For GaCuSe2 (I-42d), the aim is a band gap of 0.78 eV within 0.01 eV. The pressure is varied, and each setting is calculated with PBEsol+U in VASP. The available settings for this search are 0, 1, 2, 3 and 4 GPa, so the answer has to be taken from these alone.

A first calculation at 0 GPa gives a value of 0.73 eV.

Since the value from the first run is too low and that run already used the end of the range, every remaining candidate lies on one side. The next candidate, 1 GPa, gives 0.78 eV. Since this matches the target of 0.78 eV within the tolerance, no further runs are needed.